This search looks for the biaxial strain in its plane that gives ZrHf2S6 (single layer) a minimum direct gap of 1.23 eV ± 0.01 eV. The runs are made with PBEsol in VASP. The available settings are limited to -0.75, 0, +0.75 and +1.5 %.

The first run, at 0 %, gives 1.15 eV.
This is too low. One run does not show which way to go, so a second run follows at +0.75 %. It gives 1.23 eV.
The result is close enough to the target. No further runs are needed.